The question for WMoSe4 (P-6m2) is at which biaxial strain in the (0001) plane its minimum direct gap reaches 1.319 eV, within 0.010 eV. We answer it with LDA calculations in SIESTA. It is worth keeping in mind that the runs are limited to a fixed set of settings, namely -0.75, 0, +0.75 and +1.5 %.

At 0 %, the starting point, the result is 1.388 eV. This value lies above the target. One run alone does not tell us in which direction to go, so we try +1.5 % next and obtain 1.244 eV. A linear estimate based on the last two runs places the target at roughly +0.72 %. At +0.75 %, the closest setting we can use, the result is 1.315 eV. This result is close enough to the target of 1.319 eV, and the search stops after three runs.